Screening of crystals of four elements for a chosen minimum direct gap

Calculations with PBE (VASP) were run on one candidate after the other to find which of 13 crystals of four elements has a minimum direct gap of 3.11 eV, with a tolerance of 0.10 eV. Listed below is the volume per atom for each candidate, as known from earlier calculations.

\begin{tabular}{lr}
\hline
candidate & volume per atom (Å³) \\
\hline
Ca4BiSbO (I4mm) & 26.607 \\
Sr2TaBiO6 (I4/m) & 15.199 \\
MgPbTeSe (R3m) & 28.155 \\
Al4SbAs2P (Amm2) & 24.419 \\
AlB4SbAs4 (Cm) & 16.568 \\
La3BiCl4O4 (I4mm) & 19.762 \\
SbAsTe2S (C2/m) & 29.561 \\
ZnCdSn2O4 (P4mm) & 17.733 \\
Y2CdP2Br2 (R3m) & 30.011 \\
ScAl4GaN6 (P3m1) & 11.459 \\
NaSc2AuO4 (C2/m) & 14.345 \\
Cs4TiSnI12 (R-3m) & 47.316 \\
Sr2ZrHfO6 (Fm-3m) & 14.364 \\
\hline
\end{tabular}

In earlier results for crystals of four elements, a larger volume per atom usually came with a smaller minimum direct gap. Candidates were selected with this in mind. Calculation starts with Sr2TaBiO6, which gives 2.71 eV. Below target. Next is ScAl4GaN6, chosen for its smaller volume per atom (11.459 Å³), with the result 3.08 eV. The search thus ends with this crystal, which meets the target within the tolerance.